For NaLaHf2O6 (Amm2), we need the pressure at which its lattice parameter a comes to 8.238 Å within 0.004 Å. We find it with MACE-MPA-0 runs in MACE 0.3.16. Any run has to use one of 0, 2, 4 and 6 GPa.

The first run, at 0 GPa, gives 8.293 Å.

The value so far is too high. Since pressure usually shortens the lattice parameters, the next run uses 4 GPa, which gives 8.239 Å.

That is close enough to the target of 8.238 Å, and the search stops here.